The aim is the biaxial strain in the (001) plane that brings the volume per atom of Si2Ge (I-4m2) to 20.86 Å³ within 0.03 Å³. The calculations use PBEsol in GPAW 26.7.0. Calculations are available only at -1, -0.5, 0, +0.5 and +1 %.

The first run, at 0 %, gives 20.99 Å³. The value so far is too high. Since stretching a crystal usually gives it more volume, the next run used -0.5 %, which gave 20.86 Å³. This value falls within the tolerance, and no further runs are needed.